Searching for a wanted Debye temperature across crystals that contain chlorine

Here we search among 15 crystals that contain chlorine for a Debye temperature of 100.3 K. A result within 10.0 K counts as a match. We calculate the candidates one after another with SevenNet-l3i5 in SevenNet.

We already know the mean atomic mass of every candidate. It is shown in the table below.

```
candidate            mean atomic mass (u)
Na6BrCl5 (Cmmm)                        33
Ba3SrCl4F4 (I4mm)                      60
Na6Se2ClO8F (Fm-3m)                    27
CsRbSnCl6 (F-43m)                      61
Al2Cl5F (I4/mmm)                       31
Cs2MoCl6 (Fm-3m)                       64
K2WCl6 (Fm-3m)                         53
Zn2PCl (P-6m2)                         49
K5Br4Cl (I4/mmm)                       55
Cs2LiLuCl6 (R-3m)                      66
CsRbTiCl6 (F-43m)                      53
Ag2ClF (P4/mmm)                        68
CsPbBrCl2 (P4/mmm)                     98
KBe2BCl2O3 (R32)                       21
Rb2WCl6 (Fm-3m)                        63
```

Earlier calculations on crystals that contain chlorine show a trend that guides our choice: crystals of this kind with a higher mean atomic mass mostly have a lower Debye temperature.

To begin, we calculate Na6BrCl5 and obtain a Debye temperature of 274.3 K. The result is above the target. Moving to a higher mean atomic mass leads to Ba3SrCl4F4, whose mean atomic mass is 60 u. The calculation gives 225.4 K. To bring the value down, a crystal with a higher mean atomic mass is needed. Ag2ClF, with a mean atomic mass of 68 u, gives 106.3 K. This matches the target of 100.3 K, so this crystal is the one we were looking for. The search took three runs.